The pressure at which the lattice parameter b of Mo4Te4Se3S (Cm) comes to 3.3530 Å, within 0.0050 Å, is sought. Calculations were performed with rev-vdW-DF2 in VASP 6.6.1. No settings other than 0, 2, 4, 6 and 8 GPa were considered in the calculations.

At 8 GPa, the first run yields 3.3102 Å. The next run used 6 GPa, which gave 3.3305 Å. This setting was chosen on the side indicated by physics, since pressure usually shortens the lattice parameters and the preceding value was too low. The last two runs, joined by a straight line, place the target at about 3.8 GPa. At 4 GPa, the nearest setting available, 3.3520 Å is obtained. The deviation from the target is within the tolerance. The search was therefore closed.